### Which biaxial strain in the (0001) plane gives Ga2InBi3 (P3m1) the wanted volume per atom

This entry tracks a search over biaxial strain in the (0001) plane for Ga2InBi3 (P3m1). The target is a volume per atom of 34.272 Å³ within 0.070 Å³, and each run uses PBEsol in GPAW. Runs can be done at -1.6, -0.8, 0, +0.8 and +1.6 % only.

At −1.6 %, the first calculation returns 32.969 Å³. Current result is too low, and stretching a crystal usually gives it more volume. That points to 0 %, which comes out at 33.634 Å³. Drawing a straight line through the two latest results puts the target at about +1.54 %, so +1.6 % is used as the nearest available setting. Result: 34.311 Å³. That is within tolerance, so the search stops here.